The task is to find, among 8 crystals that contain tantalum, one with a formation energy of -0.38 eV/atom ± 0.02 eV/atom. Candidates are calculated one by one with PBE in VASP. Earlier calculations give the volume per atom for each candidate. They are listed below.

```
candidate,structure,volume per atom (Å³)
Ta2RuW,P4/mmm,16.5
LaCeTa2Se2,P4mm,26.0
Na4TaSbAs4,I222,29.1
TiTaB2,R-3m,11.9
KLiTa2O6,R3m,12.9
Ti4TaC5,R-3m,10.4
TaReB,Fmmm,12.6
ZrTiTa2Si4,Pmmm,16.1
```

For crystals that contain tantalum, earlier results link volume per atom and formation energy. A larger volume per atom usually comes with a higher formation energy. The next candidate is chosen on this basis. First comes Ti4TaC5, with a formation energy of -0.87 eV/atom. The result is below the target, so a crystal with a larger volume per atom comes next. This is ZrTiTa2Si4, with 16.1 Å³. Its result is -0.37 eV/atom. Its value meets the target of -0.38 eV/atom. This is the crystal that was looked for.